### Selecting among crystals that contain carbon by density

There are 14 crystals that contain carbon to choose from. We look for one with a density of 8.037 g/cm³, within 0.400 g/cm³, calculating one candidate at a time with PET-OMat-S in UPET.

The table below lists the mean atomic masses of the candidates, which are already known.

```
candidate           mean atomic mass (u)
Hf4TiCrC2N4 (Amm2)                 74.49
NbVC2 (Imma)                       41.97
Si2SnC3 (P3m1)                     35.15
TaW2MoC4 (Amm2)                    86.58
AlGaCO (P3m1)                      31.18
ZnSiCS (P3m1)                      34.38
SrC2 (I4/mmm)                      37.21
HfTaWC3 (I4mm)                     96.55
SiC7 (P-43m)                       14.02
HfTa4NbC4 (C2/m)                  104.32
NbWMoC3 (Amm2)                     68.12
NbW3C3 (R3m)                       97.21
Zr3Hf3C2N2 (R3)                    86.12
Ta2NbMoC3 (Pm)                     83.83
```

Earlier results for crystals that contain carbon show that those with a higher mean atomic mass mostly have a higher density. This trend guides the choice of the next candidate. For NbW3C3, the first candidate, the calculation yields 13.830 g/cm³. This is too high, so a crystal with a lower mean atomic mass comes next. It is NbWMoC3, with a mean atomic mass of 68.12 u, and it gives 10.391 g/cm³. A straight line through the last two results puts the target at a mean atomic mass of about 48.21 u. Among the remaining candidates, NbVC2 comes nearest with 41.97 u, and it gives 6.758 g/cm³. The rule that guided the search, together with the results obtained, points to a mean atomic mass between 41.97 u and 68.12 u. No candidate that remains untried has a mean atomic mass in this range. The search therefore ends here without a result. Of the crystals computed, NbVC2 came closest, with 6.758 g/cm³.